### Selecting from crystals that contain aluminium by formation energy

Among 13 crystals that contain aluminium, a crystal with a formation energy of -0.74 eV/atom, within 0.09 eV/atom, is sought. Candidates are calculated one after another with r2SCAN+D4, using the unnamed plane-wave code. Earlier calculations provide the volume per atom for every candidate. These values are given in the following table.

```
candidate	structure	volume per atom (Å³)
La2AlInO6	R-3	12.36
Al2GaInO6	R3	9.69
Al2Ga2SiO8	C2/m	10.00
Al2GaTl3TeSe5	Cm	28.98
Al4SbAs3	Cm	24.19
AlGaIn2P4	Cm	22.68
NaAl3Ag2O6	C2/m	10.08
AlSe	Pnnm	26.25
AlGaIn2O6	Cm	11.11
GaAlP2	Pmn2_1	20.21
AlGaO3	R32	9.00
Zn2AlAgS2O2	Fmm2	15.66
AlCl3	C2/m	22.37
```

Earlier results for crystals that contain aluminium show that those with a larger volume per atom mostly have a higher formation energy. This guides the choice of candidates.

The first crystal taken up is AlCl3, and its formation energy is found to be -1.83 eV/atom. This is below the target, so a crystal with a larger volume per atom is taken next. The choice is Al2GaTl3TeSe5, whose volume per atom is 28.98 Å³, and it gives -0.53 eV/atom. A straight line through the last two results puts the target at a volume per atom of about 27.91 Å³. Of the remaining candidates, AlSe comes closest (26.25 Å³), and it gives -0.75 eV/atom. With this result inside the tolerance, the search identifies this crystal as the one sought.